Which pressure brings the band gap of Ca2ZrTiO6 (P4/mmm) to 1.693 eV? We accept results within 0.008 eV. Each run is done with Quantum ESPRESSO at the PBE level. The list of possible settings is fixed: 0, 3, 6 and 9 GPa. Runs at other settings are not possible.

Starting point: 0 GPa. This gives 1.639 eV.

The opening run used one end of the settings. Its value is below what we want. Only the settings on one side can help now. With 3 GPa, the result is 1.697 eV. That is within the tolerance of the target. The search ends here.